# Matching a target band gap within crystals that contain silicon

Among 10 crystals that contain silicon, we look for a band gap of 5.615 eV, within 0.200 eV, and run PBE+D3(BJ) in VASP 6.6.1 on one candidate at a time. We take the crystal structures as relaxed with PBEsol and do not relax them again.

We start from the mean atomic mass, which the table gives for each candidate.

| candidate | structure | mean atomic mass (u) |
|---|---|---|
| SiO2 | P4_12_12 | 20 |
| Si3SnC4 | P3m1 | 31 |
| SiGe9 | R3m | 68 |
| Si3GeO8 | C2 | 24 |
| Sr3SiS | P3m1 | 65 |
| SiO2 | C222_1 | 20 |
| La3Si7 | Cmmm | 61 |
| SiGe4SnN8 | Pm | 39 |
| Si3Ge3N8 | Pm | 30 |
| SiGe2Sn | R3m | 73 |

Earlier results for crystals that contain silicon show that those with a higher mean atomic mass mostly have a smaller band gap. This guides the choice of candidates.

1. Si3GeO8 comes first and gives 4.624 eV.
2. The result falls short of the target. We therefore pick SiO2 (P4_12_12), whose mean atomic mass is lower at 20 u, and obtain 5.616 eV.

This crystal is the one the search looks for, so it ends here.